The strain along [001] under uniaxial stress required for HfO2 (P4_2/nmc) to have a volume per atom of 10.73 Å³, within a tolerance of 0.02 Å³, is found through a series of PBEsol calculations in Quantum ESPRESSO. Runs can be carried out at -2, -1, 0, +1 and +2 %, and at no other setting.

The first run, at 0 %, gives 10.90 Å³. The value obtained so far is too high. Since stretching a crystal usually gives it more volume, the next run uses -2 %, which gives 10.73 Å³. The result therefore matches the target of 10.73 Å³ within the tolerance, and no further runs are needed.